Runs with LDA in Quantum ESPRESSO 7.5 are used to find the thickness of a film with (11-20) faces at which TaNbN2 (P-6m2) has a mean nearest-neighbour distance of 2.0819 Å, to within 0.0010 Å. Calculations are available only at the following settings: 4.4, 5.8, 7.3 and 8.8 Å.

A first calculation at 5.8 Å gives 2.0859 Å. Too high so far. To find out which way to move, a second run is made at 7.3 Å, and it yields 2.1157 Å. Reversing direction, the next run is made at 4.4 Å, and gives 2.0822 Å. This value is acceptable, being within the tolerance, and the search concludes with three runs in all.